At which biaxial strain in the (0001) plane does the density of Mo2N (R-3m) reach 9.67 g/cm³, within 0.01 g/cm³? Calculations with PBE in VASP 6.6.1 answer this. Calculations can be done at -2.25, -1.5, -0.75 and 0 % and at no other setting.

The first value, obtained at 0 %, is 9.42 g/cm³. It is known that stretching a crystal usually lowers its density. With the current value too low, the search continues at -1.5 %, which yields 9.59 g/cm³. The last two runs, joined by a straight line, point to about -2.21 %. At -2.25 %, the nearest setting available, the result is 9.67 g/cm³. The result lies close enough to 9.67 g/cm³, so the search stops after three runs.

The table below lists every run described above, in the order in which it was made.

| strain (%) | density (g/cm³) |
|---|---|
| 0 | 9.42 |
| -1.5 | 9.59 |
| -2.25 | 9.67 |